Here the target is a lattice parameter a of 3.9872 Å, within 0.0400 Å. There are 11 crystals of the NiAs type to choose from. We work through them one at a time with LDA in SIESTA 5.4.2.

For each candidate we already have the mean atomic mass:

```
candidate  mean atomic mass (u)
CrP                        41.5
ZrSi                       59.7
PbS                       119.6
CdS                        72.2
VP                         41.0
VS                         41.5
SiC                        20.0
HgS                       116.3
PtBi                      202.0
CrAs                       63.5
CrSb                       86.9
```

In crystals of the NiAs type, mean atomic mass and lattice parameter a mostly move together. Those with a higher mean atomic mass tend to have a larger lattice parameter a. We choose with this in mind. First up is SiC, with a result of 2.8426 Å. This is below the target. Next comes PbS, whose mean atomic mass is higher: 119.6 u. It gives 4.0381 Å. A straight line through the last two results puts the target at a mean atomic mass of about 115.4 u. Of the candidates left, HgS comes nearest, at 116.3 u, and it gave 3.8014 Å. After three runs, the search stops without finding the crystal. The results and the guiding rule point to a mean atomic mass between 116.3 u and 119.6 u. No candidate left untried lies in that interval. The nearest was PbS, with 4.0381 Å.